Minimum direct gap among crystals that contain aluminium

Target: minimum direct gap of 4.04 eV, tolerance 0.10 eV, among 15 crystals that contain aluminium. Minimum direct gap is computed per candidate, using G0W0@PBE in ABINIT. All structures were relaxed with PBEsol before these calculations. Available beforehand: mean atomic mass for every candidate.

| candidate | mean atomic mass (u) |
|---|---|
| AlB2PN2 (P3m1) | 18 |
| AlAs (wurtzite) | 51 |
| AlIn2AsP2 (P3m1) | 66 |
| Al2AsP (P3m1) | 40 |
| ScAlGaN3 (P3m1) | 31 |
| BaAlGeH (P3m1) | 59 |
| AlInP2 (P-4m2) | 51 |
| Al3SbAs2 (P3m1) | 59 |
| AlP (zinc blende) | 29 |
| GaAlP2 (P3m1) | 40 |
| AlN (WC type) | 20 |
| AlInP2 (P3m1) | 51 |
| Al2SbAs (P-4m2) | 63 |
| Al2InN3 (P-3m1) | 35 |
| ScAlInN3 (P3m1) | 38 |

The choice follows a trend seen before in crystals that contain aluminium. A higher mean atomic mass there mostly means a smaller minimum direct gap.

First candidate: AlInP2 (P-4m2). Minimum direct gap: 2.46 eV. Result too low. Next candidate AlP, mean atomic mass 29 u, lower than before. Result 4.09 eV. That matches the target of 4.04 eV, so this crystal is the answer. Search closed after two runs.